### Finding the biaxial strain in the (001) plane that gives HfCo2Si2 (I4/mmm) a chosen density of states near the Fermi level

The task is to find the biaxial strain in the (001) plane at which HfCo2Si2 (I4/mmm) has a density of states near the Fermi level of 0.47 states/eV per atom. A deviation of 0.01 states/eV per atom is allowed. Each run uses r2SCAN in VASP. These calculations start from structures relaxed with PBEsol. Settings in between cannot be run. The allowed settings are -1.6, -0.8, 0, +0.8 and +1.6 %.

The first run is at 0 %. It gives 0.42 states/eV per atom.

The value is too low. To find the direction, we try -0.8 %. This gives 0.40 states/eV per atom.

By a straight line through the last two points, the target lies at about +2.00 %. We run at +1.6 %, the nearest setting. This gives 0.51 states/eV per atom.

Draw a straight line through the last two results. It meets the target near +0.73 %. The closest setting we can use is +0.8 %, which gives 0.47 states/eV per atom.

The tolerance is met. The search took four runs in total.